The aim is the biaxial strain in the (100) plane at which PbS2 (I4/mcm) has a strain normal to the plane of -0.6 % (tolerance 0.1 %). Runs were done with PBEsol in VASP. There are no runs outside -1, -0.5, +0.5 and +1 %, so intermediate settings cannot be checked.

A first run at -0.5 % yields 0.6 %.

The value so far is too high. Since a crystal that is stretched in a plane usually gets thinner across it, the next setting to try is +1 %, which gives -1.2 %.

The last two runs, joined by a straight line, reach the target at roughly +0.50 %. At +0.5 %, the nearest possible setting, the result is -0.6 %.

That is within the tolerance of the target, so the search stops here after three runs.